Target: a minimum direct gap of 3.92 eV, within 0.08 eV. Candidates: 8 crystals of three elements. Each is calculated in turn with HSE03 in VASP 6.6.1. The calculations used structures relaxed earlier with PBE.

The mean atomic mass is available for all candidates. The table shows it.

```
candidate  structure  mean atomic mass (u)
ZrGeO4          Cmmm                    38
ZrTiO4      P2_12_12                    34
SnSiO4            P2                    35
YScO3            R3c                    36
Ga2InN3         Imm2                    49
Al3AsP2         P3m1                    36
MgSiAs2       Pna2_1                    51
Al2AsP          P3m1                    40
```

The choice of candidates relies on earlier results for crystals of three elements. There, the minimum direct gap mostly falls as the mean atomic mass rises. Those with a higher mean atomic mass mostly have a smaller minimum direct gap.

Run 1: Al3AsP2. Result: 2.95 eV.

The value lies below the target. So the next candidate should have a lower mean atomic mass. ZrTiO4 is chosen, at 34 u. Its result is 3.96 eV.

Its value meets the target of 3.92 eV within the tolerance. The search stops with this crystal.